CuAg2Sn (Pmm2): density against biaxial strain in the (001) plane

The task is to find the biaxial strain in the (001) plane for which the density of CuAg2Sn (Pmm2) equals 9.954 g/cm³, allowing 0.010 g/cm³. Runs are done with PET-OMAD-S in UPET. We are restricted to -1.6, -0.8, 0, +0.8 and +1.6 %. Any other setting cannot be run.

Began at -0.8 % and got 9.912 g/cm³. -1.6 % next, because the value is too low and stretching a crystal usually lowers its density. Result: 9.953 g/cm³. Inside the tolerance, so search finished. Total: two runs.